I looked for a crystal among 13 crystals that contain zirconium whose density of states near the Fermi level is 0.72 states/eV per atom to within 0.04 states/eV per atom, computing one at a time with WC in Elk 10.4.9. Geometries come from an earlier relaxation with PBEsol.

Each candidate's mean atomic mass is known in advance:

```
candidate,structure,mean atomic mass (u)
ZrHfC2,R-3m,73.4
Zr3NbN4,Cmmm,52.8
ZrHfMo4,F-43m,108.9
ZrC,rock salt,51.6
ZrRh3,Cu3Au type,100.0
ScZrH4,R-3m,23.4
ZrN,rock salt,52.6
ZrB2,P6/mmm,37.6
Zr2W,Cmmm,122.1
Zr2Ag,I4/mmm,96.8
ZrZn3,Cu3Au type,71.8
ZrTiPdSi3,Amm2,55.0
ZrZn2,cubic Laves,74.0
```

Earlier results for crystals that contain zirconium show that a higher mean atomic mass mostly goes with a higher density of states near the Fermi level, which guides the choice here.

First up: ZrZn2, giving 1.23 states/eV per atom.

Above the target. A lower mean atomic mass is tried with ZrB2 (37.6 u), which gives 0.10 states/eV per atom.

By a linear estimate the target needs a mean atomic mass of about 57.6 u. I ran ZrTiPdSi3 (55.0 u), the nearest remaining, and got 0.70 states/eV per atom.

That is the one, so no further candidates need to be checked.